# The mean nearest-neighbour distance of SiO2 (rutile) as we varied the thickness of a film with (100) faces

We used SevenNet 0.13.0 with SevenNet-l3i5+D3(BJ) to work out which thickness of a film with (100) faces gave SiO2 (rutile) a mean nearest-neighbour distance of 1.751 Å, allowing 0.001 Å either way. Only the settings 6.3, 10.5, 14.7 and 18.9 Å are admissible for the calculations.

To begin with we ran at 18.9 Å, and the result was 1.755 Å.

That first run, at the outermost setting, gave a value that was too high. Nothing lay past it, so we went the other way to 14.7 Å, and the result was 1.751 Å.

That landed within the tolerance, which ended the search.